Memo: which of the crystals that contain mercury meets the wanted transverse speed of sound

Out of 13 crystals that contain mercury, I want one whose transverse speed of sound comes to 1.67 km/s within 0.03 km/s. The calculations use Stillinger-Weber in LAMMPS 22 Jul 2025, and I do them for one candidate at a time. I collected the mean nearest-neighbour distance of the candidates from earlier calculations in the following table.

```
candidate              mean nearest-neighbour distance (Å)
ZnHg3Se2S2 (P3m1)                                   2.5136
CdHg3Te2S2 (Cmm2)                                   2.6137
Zn3Hg3TeSe2S3 (P31m)                                2.4459
Hg3SeS2 (P31m)                                      2.5503
ZnHg2Te3 (I2_12_12_1)                               2.7992
ZnCdHgS3 (Cm)                                       2.4105
Zn4HgTe5 (Imm2)                                     2.6559
ZnCd2Hg2S5 (Cm)                                     2.4573
Hg6TeSeS4 (P3m1)                                    2.5627
Zn5HgSe2S4 (Cm)                                     2.3845
Cd4Hg4SeS7 (Pm)                                     2.5348
Zn3HgTe3Se (Cm)                                     2.5799
Hg5TeSe2S2 (I-4m2)                                  2.6054
```

Earlier results for crystals that contain mercury show that those with a larger mean nearest-neighbour distance mostly have a lower transverse speed of sound. This relation guides the choice among the candidates.

I began with Hg6TeSeS4. Its transverse speed of sound comes out as 1.58 km/s. Below the target, so next comes Cd4Hg4SeS7, whose mean nearest-neighbour distance is smaller at 2.5348 Å. It gives 2.21 km/s. A straight line through the last two results puts the target at a mean nearest-neighbour distance of about 2.5587 Å. Of the remaining candidates, Hg3SeS2 comes nearest (2.5503 Å), and it gives 1.68 km/s. That is within tolerance of the target, so this is the crystal the search was for.